Question: which of 10 sheets that contain bromine has a band gap of 2.34 eV, within 0.10 eV? The band gap is calculated with PBE in Quantum ESPRESSO, one candidate at a time.

Earlier calculations give the mean nearest-neighbour distance of each candidate:

```
candidate,mean nearest-neighbour distance (Å)
WBrN,2.26
BiSbI2Br4,2.91
V3CrBr4O4,2.15
PbBr2,3.08
Sn2BrN,2.39
Sb2I3Br2Cl,2.85
CrSBr,2.43
PbIBr,3.15
HgBr2,2.68
VCrBr2O2,2.15
```

The choice follows a trend seen in earlier results for sheets that contain bromine. There, a larger mean nearest-neighbour distance mostly means a larger band gap. The search starts with V3CrBr4O4. The result is 0.00 eV. That is too low. So the next candidate has a larger mean nearest-neighbour distance: Sb2I3Br2Cl, with 2.85 Å. It gives 2.38 eV. This is the crystal searched for. The search ends.